### Searching crystals of space group P-4m2 that contain nitrogen for a target elastic constant C44

Using UPET 0.3.1 at the PET-OMat-S level, I search 16 crystals of space group P-4m2 that contain nitrogen for an elastic constant C44 of 40.75 GPa, with a tolerance of 4.00 GPa, calculating one candidate at a time. The mean nearest-neighbour distance of each candidate is known from earlier calculations and is listed in the table below.

```
candidate,mean nearest-neighbour distance (Å)
KLiZrN2,2.26
FeCoN2,1.82
ScAl5N6,1.93
Li12ReMoN8,1.98
Hf8N5,2.22
Zr8N5,2.24
Pt2NCl,2.15
In6Sb5N,2.73
NbFeN2,1.94
V3Ga2Fe3N2,2.08
RbInCuN2,2.35
Li12CrMoN8,1.94
NaVCuN2,2.10
LiAgPbN2,2.28
MgSnN2,2.10
InAlN2,1.99
```

Earlier results for crystals of space group P-4m2 that contain nitrogen show that those with a larger mean nearest-neighbour distance mostly have a lower elastic constant C44. I use this trend to guide the choice of the next candidate.

I begin with Li12CrMoN8 and find an elastic constant C44 of 64.89 GPa.

The value lies above the target, so I select V3Ga2Fe3N2, with a larger mean nearest-neighbour distance of 2.08 Å. I find 40.53 GPa.

This crystal is the one sought, as its value is close enough to 40.75 GPa to meet the tolerance.